## Finding the pressure that gives Cd (hcp) a chosen minimum optical phonon frequency

For Cd (hcp), the question is which pressure brings the minimum optical phonon frequency to 50.36 cm⁻¹ within 0.50 cm⁻¹. Calculations with PBEsol in VASP were used to find out. The calculations were limited to the settings 0, 1, 2, 3 and 4 GPa. Any answer therefore refers to one of these values rather than to a point in between.

A first run was made at 0 GPa, and the result is 41.54 cm⁻¹.

The first run used the setting at one end of the available range, and the value it gave was too low. This meant that only the settings on one side of it were left to try, so the next run used 1 GPa, which gave 43.28 cm⁻¹.

A straight line through the last two runs reaches the target at about 5.1 GPa. The nearest available setting is 4 GPa, which gives 50.58 cm⁻¹.

The result is within the tolerance of the target, so the search finished after three runs.